We search among 14 films with (100) faces for one with a minimum direct gap of 0.493 eV. A difference of 0.100 eV is allowed. Each candidate is calculated in turn with PBEsol in VASP. For each candidate, earlier calculations provide the mean nearest-neighbour distance. The following table collects them.

| candidate | crystal structure | film | mean nearest-neighbour distance (Å) |
|---|---|---|---|
| ZrO2(100) | P4_2/nmc | 7.2 Å | 2.0119 |
| MgHg4Te5(100) | I-4m2 | 9.2 Å | 2.7636 |
| HfTiO4(100) | P-42_1m | 9.4 Å | 1.8878 |
| ZrHfSe4(100) | I-4m2 | 5.3 Å | 2.5239 |
| AlGa2P2N(100) | Imm2 | 7.2 Å | 2.1093 |
| NaBF4(100) | Cmcm | 10.2 Å | 1.5577 |
| LiSbBr2F2(100) | Pmn2_1 | 7.8 Å | 2.1958 |
| Al3Ga2Sb5(100) | Imm2 | 4.4 Å | 2.6141 |
| AgAuTe(100) | Cmcm | 8.8 Å | 2.6699 |
| GaCu2BS4(100) | I-4 | 10.2 Å | 2.0227 |
| Cd5SeS4(100) | Imm2 | 6.2 Å | 2.4873 |
| Ag3PS4(100) | Pmn2_1 | 7.5 Å | 2.1925 |
| Ga3As2N(100) | Imm2 | 7.5 Å | 2.0852 |
| CuAgS(100) | Cmcm | 7.8 Å | 2.2536 |

The mean nearest-neighbour distance helps us here. In earlier results for films with (100) faces, crystals with a larger mean nearest-neighbour distance mostly had a smaller minimum direct gap.

First we calculate Ga3As2N(100). Its minimum direct gap is 1.290 eV. Too high. We need a larger mean nearest-neighbour distance, so we take CuAgS(100) (2.2536 Å). It gives 1.582 eV. The rule of thumb did not work for CuAgS(100). Its result lies further from the target. The mean nearest-neighbour distance is only part of the story. We go on. Since the result is too high, I moved to Cd5SeS4(100), whose mean nearest-neighbour distance is larger at 2.4873 Å, and this gives 1.693 eV. This goes against our guide. The result for Cd5SeS4(100) is further from the target. Clearly the mean nearest-neighbour distance does not decide everything. The search goes on. Since the result is too high, the next choice is AgAuTe(100), with a larger mean nearest-neighbour distance of 2.6699 Å. The calculation gives 0.570 eV. This crystal meets the target of 0.493 eV. The search ends after four runs.